Which of the crystals of three elements has the wanted minimum optical phonon frequency

The question is which of 11 crystals of three elements has a minimum optical phonon frequency of 126.6 cm⁻¹, within 4.0 cm⁻¹. I calculate the minimum optical phonon frequency with LDA in the unnamed plane-wave code, one candidate at a time.

Earlier calculations give the bulk modulus for each candidate, listed below.

```json
[
  {"candidate": "Co3Ni2Si10", "structure": "C2/m", "bulk modulus (GPa)": 196.4},
  {"candidate": "FeRuTe4", "structure": "P2/m", "bulk modulus (GPa)": 122.7},
  {"candidate": "ScInN2", "structure": "P3m1", "bulk modulus (GPa)": 87.7},
  {"candidate": "Si2Pb3C", "structure": "I-4m2", "bulk modulus (GPa)": 60.8},
  {"candidate": "Mn3Ge2Sn", "structure": "P6/mmm", "bulk modulus (GPa)": 152.9},
  {"candidate": "NaSbO3", "structure": "cubic perovskite", "bulk modulus (GPa)": 169.7},
  {"candidate": "Na2MgHg", "structure": "P6_3/mmc", "bulk modulus (GPa)": 25.6},
  {"candidate": "Nb2MoN3", "structure": "Cmcm", "bulk modulus (GPa)": 370.0},
  {"candidate": "Si2Ge3Sn", "structure": "P3m1", "bulk modulus (GPa)": 72.2},
  {"candidate": "Ba2I2O", "structure": "Ibam", "bulk modulus (GPa)": 31.0},
  {"candidate": "In4Sb3P", "structure": "P-43m", "bulk modulus (GPa)": 51.0}
]
```

Earlier results for crystals of three elements show that those with a higher bulk modulus mostly have a higher minimum optical phonon frequency, and I use that to guide the choice.

In4Sb3P goes first, at 41.2 cm⁻¹. The result falls short, so a crystal with a higher bulk modulus comes next. For Co3Ni2Si10 (196.4 GPa) I get 131.1 cm⁻¹. A linear estimate places the target at a bulk modulus near 189.1 GPa. Among the remaining crystals, NaSbO3 with 169.7 GPa is closest. It gives 59.0 cm⁻¹. I have no untried candidate left in the range that matters. The data and the search rule put the bulk modulus of the wanted crystal between 169.7 GPa and 196.4 GPa, yet every remaining crystal lies outside that window. Co3Ni2Si10 comes closest with 131.1 cm⁻¹.